In this exercise, the bulk modulus of 14 crystals that contain indium is calculated one at a time with PET-OMAD-S in UPET until one comes within 7.0 GPa of 195.9 GPa. The table below lists the volume per atom of every candidate, taken from earlier calculations.

```
candidate    structure  volume per atom (Å³)
In6AsP5             Pm                  25.9
Ga2InSb3         I-4m2                  30.5
Al2InAs2N        I-4m2                  19.1
Sc3AlInN5          R3m                  10.9
Zr4AlInN2        P-6m2                  16.5
V4InC3        P6_3/mmc                  10.8
AlGaIn2Sb4          Pm                  31.6
Al3InHg2Se8         C2                  25.9
In6PN5            P3m1                  16.9
In4SbAs2P        P-42m                  29.0
In3BSb4          P-43m                  29.6
Al2InBSb4         Pmm2                  27.0
RbIn3Se2        P6/mmm                  28.7
In8As7P             Pm                  27.9
```

The choice is guided by earlier results for crystals that contain indium, where a lower bulk modulus is mostly found together with a larger volume per atom.

The first candidate is In4SbAs2P, with a bulk modulus of 52.2 GPa.

That is too low, so the next candidate should have a smaller volume per atom: Sc3AlInN5, with 10.9 Å³. It gives 200.1 GPa.

The search among the candidates therefore ends with this crystal, whose result lies within the tolerance.